Finding the strain along [110] under uniaxial stress that gives HfO2 (P4_2/mnm) a target density

At which strain along [110] under uniaxial stress does the density of HfO2 (P4_2/mnm) come to 9.09 g/cm³, within 0.01 g/cm³? Calculations with SevenNet-0+D3(BJ) in SevenNet answer the question. For this question, the data set offers runs at 0, +1, +2 and +3 % and nowhere else.

The first run, at +1 %, gives 9.22 g/cm³.
Because the value is too high and stretching a crystal usually lowers its density, the search chooses +3 % next. That run returns 9.09 g/cm³.
The target, 9.09 g/cm³, is reached within the tolerance, and the search stops.